Which of 12 crystals that contain germanium reaches a mean nearest-neighbour distance of 1.96 Å, within 0.03 Å? We compute candidates one by one using PET-OMat-S in UPET. For guidance we list the known mean atomic mass of each candidate:

```
candidate            mean atomic mass (u)
ZrNiSi2Ge2 (F222)                   58.56
MgZn3Ge2Sn2N8 (P1)                  44.70
SiGeSn3 (Pm)                        91.37
Ga2GeTe2Se2 (I-4m2)                 89.32
Co3NiGe4 (R3)                       65.75
HfSi3Ge3C (Pmm2)                    61.58
Ti3SiGe4 (P-43m)                    57.78
ZrTi2VSi6Ge2 (C2)                   45.97
TiGeO4 (Pmn2_1)                     30.75
Ni7Si2Ge2 (P3m1)                    55.66
MgZnGeSnN4 (P1)                     42.13
Ge3C (Cm)                           57.48
```

For crystals that contain germanium, earlier results link a higher mean atomic mass to a larger mean nearest-neighbour distance in most cases. That guides which candidate comes next.

We begin the search at Ge3C, which yields 2.07 Å. The result lies above the target. Next is ZrTi2VSi6Ge2, whose mean atomic mass is lower (45.97 u), and it yields 2.55 Å. ZrTi2VSi6Ge2 goes the wrong way despite its mean atomic mass. The mean atomic mass alone does not decide the outcome, and the search goes on. We need a lower value and turn to TiGeO4, with a lower mean atomic mass of 30.75 u. It returns 1.92 Å. That is too low, so we move to a crystal with a higher mean atomic mass: MgZnGeSnN4, at 42.13 u. It gives 1.98 Å. This is the crystal we want, and the search ends.